# MoS2 (single layer): share of Mo replaced by W needed for a given electron affinity

At which share of Mo replaced by W does MoS2 (single layer) have an electron affinity of 3.94 eV? Tolerance 0.02 eV. Runs use PBEsol in SIESTA 5.4.2. The available settings are 0, 25, 50, 75 and 100 %. Nothing in between can be run.

Run 1, at 100 %, gives 3.80 eV. Too low at the first run, which sat at the edge of the settings. So we can only go one way. The next run uses 75 %. Result: 3.94 eV. This meets the target of 3.94 eV. Done after two runs.